Using PBE in VASP 6.6.1, we calculate the volume per atom of 12 crystals that contain aluminium one at a time until we find one at 24.26 Å³, within 0.50 Å³.

To guide the choice, the table gives the mean atomic mass of every candidate, which we already have.

\begin{tabular}{lrr}
\hline
candidate & structure & mean atomic mass (u) \\
\hline
Mn2AlC2 & Cmmm & 32.18 \\
GaAlAs2 & P-4m2 & 61.64 \\
Al6Co2Pt & P4/mmm & 52.76 \\
DyAlFe2 & P-3m1 & 75.29 \\
AlAsO4 & P3\_121 & 27.65 \\
Al4CuAg & P4/mmm & 46.56 \\
Al8CoCuPtRh & Cmmm & 53.03 \\
AlInSb2N4 & P3m1 & 55.17 \\
Ti6Al7Co3 & Pmm2 & 40.80 \\
BaAl2SnO6 & R32 & 40.60 \\
NdMn2AlSn & P4/nmm & 79.96 \\
AlGa2In3AsP5 & P1 & 61.72 \\
\hline
\end{tabular}

A useful guide comes from earlier results for crystals that contain aluminium: where the mean atomic mass is higher, the volume per atom is mostly larger as well. A first run for AlAsO4 yields 14.58 Å³. That is too low, so the next candidate should have a higher mean atomic mass. We chose AlGa2In3AsP5, whose mean atomic mass is 61.72 u, and it gives 23.94 Å³. We stop with AlGa2In3AsP5, whose result of 23.94 Å³ is close enough to 24.26 Å³. It took two runs.